A search of crystals of space group Pmmm for a specified volume per atom

Which of 12 crystals of space group Pmmm has a volume per atom of 13.3 Å³, within 0.3 Å³? We calculated the volume per atom with PBEsol in Quantum ESPRESSO, one candidate at a time.

The known values of the mean atomic mass for the candidates are given in the following table.

```
candidate	mean atomic mass (u)
Ta2NbVSe8	94.8
ZrGe3O8	36.4
InAu2Pd	153.8
HfTi2TaSi4	70.9
Ti2NbVS8	41.3
Hf3NbN4	85.6
Ti2NbVO8	30.6
AlCuAgPt	98.4
Nb4P3C	59.6
NbCoRhRu	89.0
Ti2NClF2	30.5
MnFe2Ni3	57.1
```

Earlier results for crystals of space group Pmmm show that those with a higher mean atomic mass mostly have a larger volume per atom. This trend was used to guide the choice among the candidates. For InAu2Pd, the first candidate, the calculation yields 17.0 Å³. To lower the result, we selected a crystal with a lower mean atomic mass: AlCuAgPt, at 98.4 u. Its calculation yields 14.2 Å³. Fitting a straight line to the last two points, the target corresponds to a mean atomic mass near 80.6 u. Hf3NbN4, at 85.6 u, is the nearest candidate left and yields 11.2 Å³. Linear estimation from the two most recent results points to a mean atomic mass of about 94.6 u. Among the remaining crystals, Ta2NbVSe8, with 94.8 u, is closest and gave 22.0 Å³. A straight line through the two most recent results meets the target at a mean atomic mass near 87.4 u. The nearest remaining candidate, NbCoRhRu with 89.0 u, gives 13.4 Å³. With the tolerance met, this crystal is identified as the one sought.